The task is to pick, from 13 crystals of three elements, a crystal with a density of 5.98 g/cm³ within 0.20 g/cm³. We calculate the density with PBEsol in VASP 6.6.1, one candidate at a time.

The following table gives the known mean atomic mass for every candidate.

```
candidate         structure  mean atomic mass (u)
CaSiI6                  R-3                   104
Na2TlCl3              P-3m1                    59
La2ScAs3               R-3m                    91
SrNbO3     cubic perovskite                    46
BaTeH6                Fm-3m                    34
LaRhGe3                I4mm                    92
TaCuN2                 R-3m                    68
Li2AuI3               P-3m1                    99
TiTaTe4               P-3m1                   123
BiAs3P4               P-43m                    70
Cs3GaCl6              Fm-3m                    68
CaRh2P2              I4/mmm                    62
Sc3AlN4               P-43m                    27
```

In earlier results for crystals of three elements, the mean atomic mass and the density mostly rise together, those with a higher mean atomic mass having a higher density. We follow this trend in choosing.

The first candidate is BiAs3P4, and its density comes out as 3.88 g/cm³. Being below the target, this points to a higher mean atomic mass, so we try Li2AuI3 at 99 u. It yields 6.26 g/cm³. A linear estimate from the last two results suggests a mean atomic mass near 96 u. The closest remaining candidate is LaRhGe3, at 92 u, which yields 7.87 g/cm³. Here the rule of thumb fails: LaRhGe3 lies further from the target, which shows that the mean atomic mass is not the only factor. Being above the target, this points to a lower mean atomic mass, so we try La2ScAs3 at 91 u. It yields 5.96 g/cm³. This is the crystal that was sought, so the search ends here.